Search over biaxial strain in the (001) plane for Rb2SnBr6 (Fm-3m), target minimum direct gap 1.06 eV within 0.01 eV, using PBEsol in VASP. Only -2.25, -1.5, -0.75 and 0 % are available as settings.

First run at 0 %: 1.12 eV.
With the first run at an end of the range and its value too high, only one direction is left. Running −0.75 % gives 1.06 eV.
That meets the target of 1.06 eV within tolerance after two runs. Search complete.